Our aim was to locate the biaxial strain in the (110) plane at which InAgS2 (I-42d) has a mean nearest-neighbour distance of 2.470 Å, allowing a deviation of 0.001 Å, and we did this through a series of PBEsol calculations in the unnamed code. Our runs are restricted to -3, -2, -1 and 0 %, which means any answer must come from among these points.

Our starting point was 0 %, where the calculation gave 2.486 Å. Since stretching a crystal usually moves its atoms apart, and the value found so far was too high, the search shifted to −1 %, where the result was 2.478 Å. A linear estimate from the latest two points places the target at roughly −2.0 %, and the run at the nearest setting, −2 %, returned 2.470 Å. This brought the search to an end after three runs: the setting −2 % gives 2.470 Å, as close to 2.470 Å as required.